How the pressure sets the lattice parameter a of Ta2Nb2CN3 (P4/mmm)

At what pressure does the lattice parameter a of Ta2Nb2CN3 (P4/mmm) reach 4.4085 Å, to within 0.0020 Å? Calculations with r2SCAN in VASP answer the question. The choice is limited, as the calculations can be carried out only at 0, 2, 4, 6 and 8 GPa.

The first run, at 2 GPa, gives 4.4166 Å.

Because pressure usually shortens the lattice parameters, a value that is too high points towards 4 GPa. Running that setting yields 4.4082 Å.

That is within the tolerance, so the search stops here.

An interpolation between the runs places the exact value of 4.4085 Å at about 3.93 GPa.